Picking one of the crystals of four elements by its longitudinal speed of sound

The task is to find, among 9 crystals of four elements, a crystal with a longitudinal speed of sound of 5.92 km/s give or take 0.08 km/s. We work through the candidates one by one, using PBEsol in VASP. For each candidate, the mean nearest-neighbour distance is already known from earlier calculations. The values are collected in the following table.

\begin{tabular}{lrr}
\hline
candidate & structure & mean nearest-neighbour distance (Å) \\
\hline
MgCdSn2O6 & R3 & 2.072 \\
CaY2TeSe3 & Pm & 2.856 \\
K6ZnCdH10 & I-42m & 2.155 \\
Mg2Hg2SeS3 & Fmm2 & 2.488 \\
Al3PtRhIr & P4mm & 2.595 \\
GeSnTeSe & R3m & 2.852 \\
Zn3HgSe2S2 & Pmm2 & 2.392 \\
Ba2TiSnO6 & Fm-3m & 2.160 \\
Li2Ga2TeS3 & C2 & 2.357 \\
\hline
\end{tabular}

Earlier results show that, for crystals of four elements, the longitudinal speed of sound is mostly lower where the mean nearest-neighbour distance is larger. This is the rule we use to pick candidates.

1. We begin with Mg2Hg2SeS3, which gives 3.84 km/s.
2. The value lies below the target, so we turn to MgCdSn2O6, whose mean nearest-neighbour distance of 2.072 Å is smaller. It comes out at 5.93 km/s.

So this crystal is the one we were searching for, and we can stop here.